The minimum direct gap of Mo2TeSe2S (P3m1) should come to 1.415 eV, within 0.008 eV. The biaxial strain in the (0001) plane that achieves this is sought with r2SCAN in GPAW. Structures come from an earlier relaxation with PBE+D3(BJ). The available settings are 0, +0.5, +1 and +1.5 %, and nothing in between can be run.

Run one: 0 %, giving 1.522 eV.
Already at an end of the range, the first run gave a value that is too high. That leaves settings on one side only. Next is +1 %, which gives 1.418 eV.
That is within the tolerance of the target, so the search ends.